Among 12 crystals that contain palladium, one with a density of 9.73 g/cm³, within 0.30 g/cm³, was sought. Candidates were calculated one after another with LDA, using SIESTA 5.4.2.

For all candidates, the mean atomic mass was known beforehand:

| candidate | structure | mean atomic mass (u) |
|---|---|---|
| Ta2PdBr3N3 | Cm | 83 |
| NiPd2Si6 | Immm | 49 |
| In2Ni3Pd3Sb2 | Pmm2 | 97 |
| CoPd3Si3Ge | Pm | 67 |
| CoPdGe2 | Pmn2_1 | 78 |
| MnCoPd2 | C2/m | 82 |
| Pd2Pt2Si3Ge | Pm | 95 |
| PdIr3 | Cu3Au type | 171 |
| Pd4Si3Ge | Pm | 73 |
| AuPd | P4/mmm | 152 |
| Ni3PdGe4 | Pm | 72 |
| Fe2PdPt | Pmmm | 103 |

Among crystals that contain palladium, a higher mean atomic mass had mostly gone with a higher density in earlier results. The choice was guided by this. The search began with Pd4Si3Ge, which gave 8.27 g/cm³. The result was too low, so a crystal with a higher mean atomic mass was taken next: Ta2PdBr3N3, whose mean atomic mass is 83 u. It gave 8.01 g/cm³. Against expectation, Ta2PdBr3N3 moved the result away from the target, showing that the mean atomic mass did not settle the matter. Since the value fell short of the target, the next candidate was In2Ni3Pd3Sb2, with a higher mean atomic mass of 97 u. Its result was 9.63 g/cm³. This was the crystal sought, and the search ended after three runs.